Looking for the pressure that gives Mg2SnO4 (spinel) the wanted minimum optical phonon frequency

Looking for the pressure that puts the minimum optical phonon frequency of Mg2SnO4 (spinel) at 154.3 cm⁻¹ to within 0.5 cm⁻¹, using PBEsol calculations in VASP. The available settings are limited to 0, 2.5, 5 and 10 GPa, and the answer must be sought among these.

At 0 GPa the first run comes out at 145.4 cm⁻¹. First run was at the edge of the available settings, and the value fell short. That leaves only settings on one side to try. Running 5 GPa next: 150.4 cm⁻¹. Drawing a straight line through the last two points puts the target near 8.9 GPa. So next is 10 GPa: 154.5 cm⁻¹. This falls within the tolerance of the target, and the search ends after three runs.